The question addressed here is at which thickness of a film with (001) faces the mean nearest-neighbour distance of Co3B (Pnma) comes to 1.9561 Å within 0.0020 Å. Calculations with PBEsol in the unnamed plane-wave code provide the answer. Runs can be carried out at 4.3, 6.5, 8.7 and 10.9 Å, and at no other setting.

Starting at 8.7 Å, the calculation returns 1.9705 Å. The value is above the target, but one result cannot show how the setting should change. A second run at 6.5 Å gives 1.9565 Å. With the result inside the tolerance, the search is complete after two runs.